At which pressure does the density of Al (P6_3/mmc) attain 2.86 g/cm³, within a tolerance of 0.01 g/cm³? This question is addressed by r2SCAN calculations in VASP. Calculations could be carried out only at 0, 1.5, 3 and 6 GPa.

We begin at 0 GPa, which gives 2.81 g/cm³. The value obtained so far is too low. Since pressure raises the density, the next run used 1.5 GPa, which gave 2.86 g/cm³. With this result inside the tolerance, the search is complete after two runs in total.